## Which biaxial strain in the (110) plane brings the mean nearest-neighbour distance of GeO2 (rutile) to a set value?

Which biaxial strain in the (110) plane gives GeO2 (rutile) a mean nearest-neighbour distance of 1.901 Å, to within 0.001 Å? Runs with PBE in VASP settle the question. You can run the calculation only at 0, +0.75, +1.5 and +2.25 %.

A first calculation at +1.5 % gives 1.919 Å. So far the result is too high. We know that stretching a crystal usually moves its atoms apart. This tells us which side to search, and the next run uses +0.75 %, which gives 1.910 Å.

A straight line through the two latest points meets the target at roughly 0.00 %. At 0 %, the nearest setting, the result is 1.901 Å. This lies within the tolerance, so the search stops.